## Finding a crystal with a given density among crystals of space group Im-3m that contain hydrogen

Target: a density of 4.33 g/cm³, within 0.30 g/cm³, from a pool of 15 crystals of space group Im-3m that contain hydrogen. Each run covers one candidate, using PBE in VASP 6.6.1.

Below, every candidate appears with its known mean atomic mass.

| candidate | mean atomic mass (u) |
|---|---|
| Zr4H | 73.18 |
| PbH6 | 30.46 |
| ZrH3 | 23.56 |
| AlH4 | 6.20 |
| Sn4H | 95.17 |
| TiH4 | 10.38 |
| Ca3H4 | 17.75 |
| Mo3H | 72.21 |
| MnH4 | 11.79 |
| MoH3 | 24.74 |
| La4H | 111.33 |
| Ta4H3 | 103.83 |
| BeH4 | 2.61 |
| LiH3 | 2.49 |
| MoH4 | 20.00 |

Among crystals of space group Im-3m that contain hydrogen, a higher mean atomic mass has mostly gone with a higher density in earlier results, and the search uses this as a guide.

Starting from MoH3, the calculated density is 6.61 g/cm³. The value lies above the target. Next is LiH3, whose mean atomic mass of 2.49 u is lower, and it gives 0.75 g/cm³. The linear estimate from the last two results is a mean atomic mass of about 16.08 u. Ca3H4, with 17.75 u, is nearest among those left and gives 1.87 g/cm³. With the result too low, we turn to ZrH3, which has a higher mean atomic mass (23.56 u). Result: 4.90 g/cm³. Too high. Moving to a lower mean atomic mass, we try MoH4 (20.00 u) and get 4.52 g/cm³. Here the search ends, since this is the crystal that was looked for.